### Finding the biaxial strain in the (001) plane at which NbIr2RuO8 (Cmm2) reaches a given in-plane stress

I looked for the biaxial strain in the (001) plane at which the in-plane stress of NbIr2RuO8 (Cmm2) comes to 3.01 GPa, within 0.30 GPa, using PBEsol in VASP 6.6.1. Settings other than -1, -0.5, +0.5 and +1 % cannot be run.

Starting at +0.5 % gives 1.61 GPa.

The value so far is too low. Since more stretching needs more tensile stress, the next run was +1 %, which gave 3.20 GPa. This lies within the tolerance of the target, which ends the search.